Among 10 crystals that contain germanium, a crystal is sought whose density is 9.92 g/cm³, within 0.20 g/cm³. Each candidate is calculated in turn with SevenNet-0, using SevenNet. Each candidate's mean atomic mass is known beforehand and given in the table.

```
candidate    structure  mean atomic mass (u)
Co2Pt2Si3Ge         Pm                  83.1
LaFeGe           P-62m                  89.1
Zr3Co3SiGe2        P-6                  69.3
Si3Ge2SnC2          Pm                  46.5
Ni8Si7Ge            Pm                  46.2
Pd3GePb2          R-3m                 134.4
LaNbSiGeO8       I-4m2                  38.4
Fe6Ge2B          P-62m                  54.6
Si3Ge5            P3m1                  55.9
Si6GeSnC6          R3m                  30.9
```

Within crystals that contain germanium, earlier data show that crystals with a higher mean atomic mass mostly also have a higher density. This is used to direct the search.

For the first candidate, Fe6Ge2B, the density is found to be 8.11 g/cm³. This is too low, so a crystal with a higher mean atomic mass is taken next: Co2Pt2Si3Ge, whose mean atomic mass is 83.1 u. It gives 9.94 g/cm³. This crystal fulfils the requirement. No further candidates are examined.